Setting the lattice parameter c of IrRu6 (P-3m1) by varying the pressure

For IrRu6 (P-3m1), the lattice parameter c depends on the pressure. The aim is a lattice parameter c of 30.593 Å, within 0.010 Å. We calculate it with GFN1-xTB in tblite. Calculations are available only at the following settings: 0, 1.5, 3 and 6 GPa.

We begin at 0 GPa. The result is 30.653 Å. The current value is too high. We recall that pressure usually shortens the lattice parameters. This points to 3 GPa as the next setting, and the calculation gives 30.518 Å. A straight line through the two latest results suggests about 1.3 GPa. Since 1.5 GPa is the nearest setting, we run there. It gives 30.586 Å. That value falls within the tolerance, and the search stops here.

For reference, the runs are listed below in the order in which they were made.

| pressure (GPa) | c (Å) |
|---|---|
| 0 | 30.653 |
| 3 | 30.518 |
| 1.5 | 30.586 |